Target for Ta3Co2Cu (P4/mmm): lattice parameter c of 11.0319 Å, tolerance 0.0100 Å. The setting varied is share of Ta replaced by Nb. Calculations use PBEsol in the unnamed code. The grid of settings is fixed at 0, 33.3, 50, 83.3 and 100 %, so every run has to use one of these.

Run 1: 100 %, result 11.1452 Å. Starting at an end of the range gave a value that was too high. That leaves settings on one side only. The next run uses 50 % and gives 11.0291 Å. This is within tolerance of the target, so the search ends.